Among 14 films that contain lead, a crystal with a band gap of 0.963 eV within 0.080 eV is sought. The band gap is calculated for one candidate at a time, with PBEsol in VASP.

Earlier calculations give the mean nearest-neighbour distance of every candidate, as listed in the following table.

```
candidate          crystal structure                     film  mean nearest-neighbour distance (Å)
Sn4Pb2Te3Se3(110)               P2/m                    3.8 Å                                 2.76
PbCO3(010)                         –    8 Å, O at the surface                                 1.52
InPb2Bi3(010)                      –  13 Å, In at the surface                                 3.26
La2CdPd4Pb(10-10)              P-3m1                    4.0 Å                                 2.68
PbSnS2(010)                     Amm2                    8.2 Å                                 2.62
PbBi(010)                     P2_1/m                   17.9 Å                                 3.23
Sn4PbTe4Se(100)               I4/mmm                    4.4 Å                                 2.91
Sn4PbSe5(100)                 I4/mmm                    4.2 Å                                 2.76
RuPb2(100)                    rutile                   16.8 Å                                 2.66
Sn2PbTe2Se(11-20)               P3m1                    8.8 Å                                 2.89
Ca2PbO4(010)                    Pbam                    4.9 Å                                 2.17
Mg2Pb(111)              antifluorite                   12.0 Å                                 2.91
Pb5TeSe4(100)                   C2/m                   12.6 Å                                 2.90
PbSe(001)                  rock salt                   18.3 Å                                 2.91
```

A trend is known from earlier results for films that contain lead: a larger mean nearest-neighbour distance mostly goes with a smaller band gap. It is applied here to guide the choice.

For Mg2Pb(111), the first candidate, a band gap of 0.000 eV is obtained.

A smaller mean nearest-neighbour distance is sought because the last value is too low. The candidate RuPb2(100) (2.66 Å) is taken and gives 0.000 eV.

As the last value lies below the target, Ca2PbO4(010), with a smaller mean nearest-neighbour distance of 2.17 Å, follows. It yields 1.876 eV.

As the last value lies above the target, PbSnS2(010), with a larger mean nearest-neighbour distance of 2.62 Å, follows. It yields 1.008 eV.

The target of 0.963 eV is met, so this is the crystal that was looked for.